Which share of Sb replaced by Bi gives the target shear modulus for VFeSb (half-Heusler)

The target was a shear modulus of 33.1 GPa for VFeSb (half-Heusler), with a tolerance of 2.0 GPa, and the setting to find was the share of Sb replaced by Bi. All runs used r2SCAN in the unnamed code. Only the settings 0, 25, 50, 75 and 100 % were available for runs, so I could not check anything in between.

At 50 %, the first result was 49.6 GPa. This was too high. With only one result I could not tell which way to move, so the second run was at 0 %, giving 68.5 GPa. From a linear estimate based on the last two runs, the target lay at about 94 %. I used 100 %, the nearest setting available, and got 34.4 GPa. That was within the tolerance of the target, so the search stopped there.